Let's find the strain along [0001] under uniaxial stress at which the volume per atom of HfTe2 (CdI2 type) hits 28.89 Å³, within 0.04 Å³. We use the unnamed code with PBE+D3(BJ) for each run. The settings we can run are -1.2, 0, +1.2 and +2.4 %, and those are the only ones available to us.

A first run at 0 % gives 28.65 Å³. The value so far is too low. We know that stretching a crystal usually gives it more volume, so the next setting should be on the side this points to. That is +1.2 %, and it gives 28.91 Å³. That falls within the tolerance, so we are done. For the record, an interpolation between runs puts exactly 28.89 Å³ at roughly +1.11 %.